Exercise: at which pressure does the lattice parameter a of AuO2F6 (P-1) reach 4.664 Å, within 0.009 Å? Calculations with rev-vdW-DF2 in VASP 6.6.1 answer this. The search is restricted to 0, 1.5, 3 and 4.5 GPa, since no other settings can be run.

We begin at 0 GPa and obtain 4.806 Å. With the value too high and given that pressure usually shortens the lattice parameters, the search moves to 1.5 GPa. Result: 4.725 Å. The last two runs, joined by a straight line, meet the target at about 2.6 GPa. At 3 GPa, the nearest setting, the result is 4.661 Å. This is within the tolerance, and the search stops here, after three runs.